## A target minimum direct gap among crystals that contain bromine

The aim is a crystal with a minimum direct gap of 4.74 eV, within 0.20 eV, chosen from 10 crystals that contain bromine. Candidates are calculated one by one with RPBE in GPAW. The crystal structures had been relaxed beforehand with a different method, r2SCAN.

Each candidate comes with a known mean atomic mass, given in this table.

```
candidate         structure  mean atomic mass (u)
CaBr2                rutile                    67
SrBr2                rutile                    82
CsCaBr3    cubic perovskite                    83
CsSnI2Br             P4/mmm                   117
SnBr2                rutile                    93
CsGeI2Br             P4/mmm                   108
CsPbI2Br             P4/mmm                   135
CsCdBr3            P6_3/mmc                    97
PbBr2                rutile                   122
CsCaBr3            P6_3/mmc                    83
```

Earlier results for crystals that contain bromine show that those with a higher mean atomic mass mostly have a smaller minimum direct gap. I use this to guide my choice.

1. Starting with CsGeI2Br, I get 0.50 eV.
2. Since the value lies below the target, I choose a crystal with a lower mean atomic mass. This is SrBr2 (82 u), which gives 4.76 eV.

This is close enough to the target of 4.74 eV, so I stop here with this crystal after two runs.